This section searches 13 crystals that contain cadmium for one with an effective electron mass of 0.088 mₑ, within 0.007 mₑ, calculating one candidate at a time with r2SCAN in VASP 6.6.1. The table below lists the minimum direct gap of each candidate, taken from earlier calculations.

\begin{tabular}{lr}
\hline
candidate & minimum direct gap (eV) \\
\hline
Mg3Zn2CdSe3S3 (P31m) & 2.37 \\
Cd4HgS5 (R3m) & 0.93 \\
SrCd2AsP (P4mm) & 1.09 \\
Cd5Te3Se2 (R3m) & 0.66 \\
Mg3Cd2Te3Se2 (Cm) & 1.88 \\
Cd4TeSeS2 (Pm) & 0.71 \\
MgCdHg2Te4 (Pmm2) & 0.64 \\
CdPbTeSe (P3m1) & 1.38 \\
MgCdHgSe3 (P3m1) & 0.65 \\
MgCd3Se4 (Amm2) & 1.45 \\
Zn2CdS3 (I-4m2) & 2.13 \\
MgCd3S4 (Amm2) & 1.98 \\
Mg3Cd2Se2S3 (R3m) & 2.38 \\
\hline
\end{tabular}

In earlier results for crystals that contain cadmium, those with a larger minimum direct gap were mostly the ones with a larger effective electron mass. This is used to pick the next candidate.

1. The search begins with Mg3Cd2Te3Se2, which gives 0.177 mₑ.
2. With the value above the target, SrCd2AsP is tried next for its smaller minimum direct gap of 1.09 eV. The result is 0.246 mₑ.
3. Against the rule of thumb, SrCd2AsP moved the result away from the target. Clearly the minimum direct gap is not the only factor, and the search goes on. For MgCdHg2Te4, chosen for its smaller minimum direct gap of 0.64 eV after a result that was too high, the calculation gives 0.063 mₑ.
4. A straight line through the last two results puts the target at a minimum direct gap of about 0.70 eV. Of the candidates left, Cd4TeSeS2 comes nearest (0.71 eV), and it gives 0.120 mₑ.
5. Too high. Moving to a smaller minimum direct gap, the next choice is MgCdHgSe3 (0.65 eV), which yields 0.077 mₑ.
6. Too low. Moving to a larger minimum direct gap, the next choice is Cd5Te3Se2 (0.66 eV), which yields 0.088 mₑ.

This is the crystal that was looked for, and the search ends here.